# Finding the share of Hf replaced by Y at which HfTaSi (Amm2) reaches the wanted lattice parameter c

Goal: the share of Hf replaced by Y at which the lattice parameter c of HfTaSi (Amm2) reaches 13.442 Å, within 0.007 Å. Calculations with PBE in VASP answer this. Only the settings 0, 8.33, 12.5 and 25 % are available for runs.

Run 1 at 0 % gives 13.383 Å. Result of the first run: too low, at the end of the range of settings. The search therefore continues on the one remaining side, with 12.5 %, which gives 13.464 Å. The last two runs, joined by a straight line, point to about 9.1 %. The nearest setting available is 8.33 %, which gives 13.446 Å. The target, 13.442 Å, is met within tolerance. Search complete.